We search 14 crystals of four elements for one whose elastic constant C33 equals 93.71 GPa within 10.00 GPa. Each candidate in turn gets a calculation with MACE-MPA-0 in MACE 0.3.16.

Earlier calculations provide the following values of the mean nearest-neighbour distance for the candidates.

| candidate | structure | mean nearest-neighbour distance (Å) |
|---|---|---|
| Fe2Co2Ni7Cu | P-4m2 | 2.49 |
| Al2Ga2AsN3 | R3m | 2.02 |
| SrCaZr2O6 | P4/mmm | 2.26 |
| InB4Sb4As | R3m | 2.30 |
| TaNb3B3C | R3m | 2.28 |
| BaLaZn2Ge2 | P-6m2 | 2.82 |
| Fe2NiMo2Si4 | P3m1 | 2.34 |
| BaSrBi5Sb | P4/mmm | 3.57 |
| SmYAu2Bi4 | P4mm | 3.16 |
| Ca2GaCuTe4 | I-42m | 2.78 |
| BaTiNi2Sb2 | R3m | 2.60 |
| La2AlGaO6 | R-3 | 2.04 |
| Ba3HfPb2O9 | P4/mmm | 2.31 |
| AlGaMo4C2 | P-6m2 | 2.27 |

Earlier results for crystals of four elements guide the search. In these crystals, the elastic constant C33 is mostly lower when the mean nearest-neighbour distance is larger. We begin with SrCaZr2O6 and obtain 321.96 GPa. A larger mean nearest-neighbour distance should bring the value down, so we try SmYAu2Bi4 (3.16 Å) and find 92.84 GPa. This crystal is therefore the one the search looks for.